Which shear strain between [001] and [010] gives Ti2SiGe (C2/m) a mean nearest-neighbour distance of 2.593 Å within 0.002 Å? Runs with r2SCAN in the unnamed code answer this. Calculations can be run at 0, +1.8, +3.6 and +5.4 % and at no other settings.

Starting at 0 %, the result is 2.623 Å.

The first run used the extreme setting, and its value was too high, so only settings on one side remain. Next is +3.6 %, giving 2.593 Å.

That matches 2.593 Å within tolerance, and the search stops here, after two runs.